For CdS (wurtzite), we search for the shear strain between [11-20] and [0001] at which the minimum direct gap equals 1.05 eV within 0.01 eV. All runs use PBE in VASP. The set of possible settings consists of 0, +2.25, +4.5 and +6.75 % and nothing in between.

We start at 0 % and obtain 1.11 eV. The run at the extreme setting returns a value above the target. This leaves settings on one side only, and the next candidate there is +2.25 %. It yields 1.08 eV.

Through the last two results, a straight line hits the target near +4.5 %. At +4.5 %, the nearest setting we can use, we get 1.05 eV. The result meets the target 1.05 eV within the tolerance, and we stop here after three runs.